Calculations with PET-MAD-S 1.6 in UPET were used to find the biaxial strain in the (110) plane at which HgSnPb2Te4 (P4/mmm) has a volume per atom of 35.1 Å³, within 0.2 Å³. The accessible settings are restricted to 0, +1.5, +3 and +4.5 %.

The starting point was 0 %, which gave 33.0 Å³. So far the result is too low. It is known that stretching a crystal usually gives it more volume. The search therefore moves to +3 %. There the value is 34.7 Å³. The last step went the right way but not far enough, so the next run was at +4.5 %, further on. It gave 35.6 Å³. The search ends without a suitable setting. The neighbouring settings +3 % and +4.5 % bracket the target of 35.1 Å³. Both results lie outside the tolerance. The nearer result is 34.7 Å³, obtained at +3 %. Linear interpolation places the target at about +3.7 %.